# Search among crystals that contain aluminium for a target band gap

Which of 13 crystals that contain aluminium has a band gap of 1.731 eV, within 0.080 eV? The band gap is calculated with optB88-vdW in SIESTA, one candidate at a time. Structures used here come from an earlier relaxation with PBE. Candidates listed with their known mean atomic mass:

```
candidate,structure,mean atomic mass (u)
AlGaInP3,Imm2,51
ZnAlGaO4,R3m,32
AlGa2As3,Imm2,65
Al2GaP3,Cm,36
Al2GaP3,Cc,36
Al2SiO5,P-1,20
Al2Ni,P2_1/m,38
MnAl9CdMo,P-6m2,42
LaAlSi,I4_1md,65
ScAlIn2N4,P4mm,45
Ta3Al3N8,R-3m,53
AlGeAsSe,P4/mmm,63
Ti4AlInO2,P-6m2,46
```

Earlier results for crystals that contain aluminium show that those with a higher mean atomic mass mostly have a smaller band gap. This trend guides the choice of candidates, and it applies only to crystals that contain aluminium.

A first calculation for ScAlIn2N4 yields 0.453 eV.

The next candidate, ZnAlGaO4, has a lower mean atomic mass of 32 u and gives 1.910 eV.

Too high: the search moves to a higher mean atomic mass, choosing Al2GaP3 (Cm) (36 u). The result is 1.688 eV.

The value lies within the tolerance, so this crystal is the answer to the search.